The question was which of 11 crystals that contain lanthanum reaches a density of states near the Fermi level of 0.320 states/eV per atom within 0.020 states/eV per atom, and we answered it by calculating one candidate at a time with PBE in CP2K 2026.2. Each structure was first relaxed with r2SCAN, and these calculations started from the result. We already had the mean atomic mass of each candidate, listed here.

\begin{tabular}{lr}
\hline
candidate & mean atomic mass (u) \\
\hline
LaY (P3m1) & 113.9 \\
LaZn2 (Imma) & 89.9 \\
LaC2 (I4/mmm) & 54.3 \\
La2SnPbO6 (P4/mmm) & 70.0 \\
LaPd2Ge2 (I4/mmm) & 99.4 \\
LaIn2 (Imma) & 122.8 \\
LaSi2 (I4/mmm) & 65.0 \\
LaPd2As2 (I4/mmm) & 100.3 \\
LaAg2 (Imma) & 118.2 \\
LaGa2Pd2 (I4/mmm) & 98.2 \\
LaGe2 (I4/mmm) & 94.7 \\
\hline
\end{tabular}

Among crystals that contain lanthanum, a higher mean atomic mass has mostly gone with a higher density of states near the Fermi level in earlier results, and this guides which candidate to try. The first candidate is LaZn2, whose density of states near the Fermi level comes out as 0.808 states/eV per atom. The value is above the target, and the next candidate therefore has a lower mean atomic mass. For LaC2, with 54.3 u, the result is 0.308 states/eV per atom. This is within the tolerance, so the crystal sought has been found after two runs.